Using GPAW 26.7.0 with LDA, we search for the strain along [100] under uniaxial stress at which the density of WSiGe (Cmcm) equals 11.464 g/cm³ within 0.010 g/cm³. Calculations are possible at -1.6, -0.8, 0, +0.8 and +1.6 %, but not at any setting in between.

The first calculation is made at -0.8 % and gives 11.407 g/cm³.

The current value is too low, and stretching a crystal usually lowers its density. This points towards -1.6 %, where the result is 11.471 g/cm³.

This is within the tolerance, so the search stops here.

If we interpolate between the runs, exactly 11.464 g/cm³ corresponds to about -1.513 %.